**Screening crystals that contain selenium for a target Fermi velocity**

Using LAK in VASP 6.6.1, candidates from 8 crystals that contain selenium are calculated one after another until one has a Fermi velocity of 8.9 ×10⁵ m/s, within 0.2 ×10⁵ m/s. Before these calculations, each structure was relaxed with PBEsol. The candidates and their known mean atomic masses:

```
candidate,structure,mean atomic mass (u)
Zn2TeSe,P-6m2,84.3
NaTiSe2,R-3m,57.2
HgSnTeSe,P4/mmm,131.5
InAuSe2,P3m1,117.4
ZrAgTeSe,R3m,101.4
CdSnTeSe,P4/mmm,109.4
AlAuSe2,P3m1,95.5
VCuSeS,Pmm2,56.4
```

Guide for crystals that contain selenium, from earlier results: a higher mean atomic mass mostly comes with a higher Fermi velocity. The search starts with NaTiSe2, which gives 2.4 ×10⁵ m/s. The result falls short, so the search moves to a higher mean atomic mass: HgSnTeSe (131.5 u) yields 8.8 ×10⁵ m/s. This crystal is the one looked for, found after two runs.